At which pressure does the width of the top valence band of Bi2Te3 (tetradymite) reach 2.0 eV, within 0.1 eV? I answer this with PBE+D3(BJ) calculations in the unnamed code. Runs are available at -1, 0, 3 and 7 GPa and at no other settings.

I start at 0 GPa and obtain 1.6 eV. The value is below the target. To find the direction, I run a second point at 7 GPa, which gives 2.4 eV. The linear estimate from the last two runs is about 3.5 GPa. I run the closest setting, 3 GPa, and get 2.0 eV. That is within the tolerance, so the search ends here.